To find which of 8 films that contain tantalum has an ionisation energy of 6.732 eV within 0.070 eV, calculations with revTPSS in VASP 6.6.1 were carried out candidate by candidate. Prior to these calculations, the structures were relaxed with PBEsol.

For each candidate, the band gap is known from previous calculations and is shown in the table below.

```
candidate         crystal structure                    film  band gap (eV)
TaInO4(001)                       –   8 Å, O at the surface           2.80
Ta3In3Se4O8(001)                  –  8 Å, Se at the surface           0.50
MgTa2O6(100)               P4_2/mnm                   9.5 Å           3.45
TaNbO5(100)                  Pmn2_1                   3.8 Å           2.91
Ta2O5(010)                     Pmmn                  19.5 Å           1.01
Ta3In3Te4O8(001)                  –  8 Å, Te at the surface           0.25
YTaO4(010)                   P2_1/c                   7.4 Å           3.63
TaAlO4(010)                    C2/c                  15.0 Å           3.15
```

Among films that contain tantalum, a larger band gap has been found in earlier results to go mostly with a higher ionisation energy, and the choice of candidates was guided accordingly.

A value of 5.965 eV was obtained for the first candidate, Ta3In3Se4O8(001). As the value fell short of the target, TaInO4(001), whose band gap is larger at 2.80 eV, was calculated next and gave 6.577 eV. By a linear estimate from the two latest results, the target corresponds to a band gap of about 3.38 eV. The closest remaining candidate, MgTa2O6(100) at 3.45 eV, yielded 8.075 eV. According to a linear estimate, a band gap of about 2.87 eV is required. The nearest candidate left is TaNbO5(100), at 2.91 eV, which gave 6.742 eV. With this, the sought crystal was found after four runs in total.